We want the strain along [110] under uniaxial stress at which Ba2SnO4 (I4/mmm) has a density of 6.667 g/cm³, within 0.005 g/cm³. The calculations for this are done with PBEsol in the unnamed code. The available settings are -1, 0, +1 and +2 %, and runs can only be done at these values.

We start at 0 % and get 6.699 g/cm³. Our result is too high, so we need to move the setting. We know that stretching a crystal usually lowers its density. That points us to +2 %, which gives 6.631 g/cm³. Following a straight line through the last two runs, the target should be at about +0.9 %. So we try +1 %, the nearest available setting, and get 6.665 g/cm³. This result is within the tolerance, and we are done after three runs.